Finding the pressure that gives HfSnO4 (Cmmm) a prescribed mean nearest-neighbour distance

Calculations with WC in GPAW 26.7.0 are used to determine the pressure at which the mean nearest-neighbour distance of HfSnO4 (Cmmm) equals 2.046 Å, within 0.001 Å. Calculations can be carried out at the following settings only: 0, 2.5, 5 and 7.5 GPa.

The first run, at 5 GPa, gives 2.054 Å. The next setting is fixed by the observation that pressure usually brings the atoms closer together. As the present value is too high, the run is made at 7.5 GPa. It gives 2.046 Å. The target of 2.046 Å is thus met within the tolerance, and the search is complete after two runs.